Screening crystals that contain tin for a given volume per atom

The aim is to find which of 10 crystals that contain tin has a volume per atom of 29.72 Å³, to within 0.70 Å³. The volume per atom is calculated for one candidate at a time with PET-OMAD-S in UPET 0.3.1. For each candidate, the mean atomic mass is available in advance, as follows.

```
candidate              mean atomic mass (u)
Si5Sn2C (R3m)                         48.73
HfSi2SnC2 (Imm2)                      62.90
Tl2CdSnSb4 (Cm)                      140.87
ZnSnSe2 (P4/mmm)                      85.51
Hf3Sn3N8 (P-6)                        71.69
LuZnSn (half-Heusler)                119.69
Sn2Pb (antifluorite)                 148.21
ZnCuAgSnTe4 (Aem2)                   108.24
Mg4HfSi2SnN8 (P1)                     35.17
MgSnPb4Se2S4 (Pm)                    104.83
```

Earlier results for crystals that contain tin show that those with a higher mean atomic mass mostly have a larger volume per atom, and this guides the choice of candidates. The search starts with Tl2CdSnSb4, which gives 35.35 Å³. Since the result is above the target, ZnCuAgSnTe4 is chosen next for its lower mean atomic mass of 108.24 u. Its result is 29.72 Å³. This crystal is therefore the one being looked for.